The aim is to find which of 11 crystals that contain bromine has a band gap of 3.3 eV, within 0.2 eV. The band gap is calculated for one candidate at a time with PBE in ABINIT. Before the present calculations, each structure was relaxed with PBEsol. For each candidate, the mean atomic mass is available in advance:

```
candidate     structure  mean atomic mass (u)
CaH12Br2O6         P321                 14.67
CaBrCl             P2/m                 51.81
CsSnI2Br         P4/mmm                117.06
K2SeBr6           Fm-3m                 70.73
Na6BrClO2         Fm-3m                 28.53
Cs2InAgBrCl5       I4mm                 74.57
Rb2TeBr3Cl3         R3m                 71.62
Cs2InAgBr5Cl       I4mm                 92.35
BaCaBr2F2           R3m                 62.54
CuAgBr2           P-4m2                 82.81
Y2Br3Cl3             Pm                 65.48
```

The candidates are crystals that contain bromine. For such crystals that contain bromine, earlier results link a higher mean atomic mass with a smaller band gap in most cases. The choice relies on this link.

1. The search starts with Rb2TeBr3Cl3, which gives 2.2 eV.
2. To bring the value up, CaBrCl is calculated next, with a lower mean atomic mass of 51.81 u. It yields 4.8 eV.
3. Joining the two most recent results by a straight line indicates a mean atomic mass of about 63.24 u. Among those left, BaCaBr2F2 (62.54 u) lies nearest and gives 4.8 eV.
4. The value exceeds the target, so the search moves to a higher mean atomic mass. K2SeBr6, at 70.73 u, gives 1.5 eV.
5. On a linear estimate, the target corresponds to a mean atomic mass of about 66.26 u. Among the candidates not yet tried, Y2Br3Cl3 is closest with 65.48 u. Its result is 3.3 eV.

The result matches the target of 3.3 eV within the tolerance, so this crystal is the one sought.